### Screening crystals of space group P4/mmm for a given longitudinal speed of sound

Among 11 crystals of space group P4/mmm, we look for one with a longitudinal speed of sound of 3.82 km/s, within 0.20 km/s. Each candidate is calculated in turn with vdW-DF-cx in SIESTA 5.4.2. The table below gives the known mean atomic mass of every candidate.

```
candidate   mean atomic mass (u)
VGa                           60
YPbPS                         90
TiVN2                         32
RbSr3AsSe2                    83
Na2BrF                        36
Li2SnPb                       85
KLaSn2O6                      51
TiPbSO2                       64
Sc2AlGaN4                     30
Ca2SeS                        48
YPbPTe                       114
```

For crystals of space group P4/mmm, previous calculations show a trend: as the mean atomic mass rises, the longitudinal speed of sound mostly falls. A higher mean atomic mass therefore suggests a lower longitudinal speed of sound.

First comes VGa, whose longitudinal speed of sound is 5.72 km/s. Too high. The next candidate should have a higher mean atomic mass, so we take Li2SnPb (85 u). Its result is 2.85 km/s. The last two results, joined by a straight line, reach the target at a mean atomic mass of about 77 u. Next comes RbSr3AsSe2, the closest left at 83 u, which gives 3.90 km/s. The search stops here, since this crystal meets the requirement. It took three runs.